### Finding the share of P replaced by Bi for a target lattice parameter a in PtP2 (Pa-3)

At which share of P replaced by Bi does the lattice parameter a of PtP2 (Pa-3) come to 6.46 Å, within 0.05 Å? This is answered with calculations in Quantum ESPRESSO 7.5, using PBEsol. Runs can be carried out at 0, 25, 62.5, 75 and 100 % and at no other settings.

We begin with a run at 62.5 %. This gives 6.35 Å. This value is too low. One run does not show which way to go. A second run is therefore made at 25 %. It gives 5.97 Å. By a linear estimate, the target lies at about 73 %. We take the nearest available setting, 75 %. The result is 6.49 Å. That meets the target of 6.46 Å. No further runs are needed.

The following table collects every run described so far. The rows follow the order of the calculations.

| share replaced (%) | a (Å) |
|---|---|
| 62.5 | 6.35 |
| 25 | 5.97 |
| 75 | 6.49 |